We want the mean nearest-neighbour distance of PtTe2 (CdI2 type) to come to 2.670 Å, within 0.002 Å, and ask which thickness of a film with (10-10) faces achieves this. The answer comes from PBE calculations in VASP 6.6.1. Only the settings 3.5, 7, 10.5 and 14 Å are open to calculation, and no values in between can be tried.

We begin at 10.5 Å and obtain 2.675 Å. The value is too high, but from one run we cannot tell the direction. So we try 3.5 Å, which gives 2.649 Å. The target lies between the results at 3.5 Å and 10.5 Å, so we try 7 Å, which lies between them. It gives 2.669 Å. This result lies within the tolerance, which completes the search.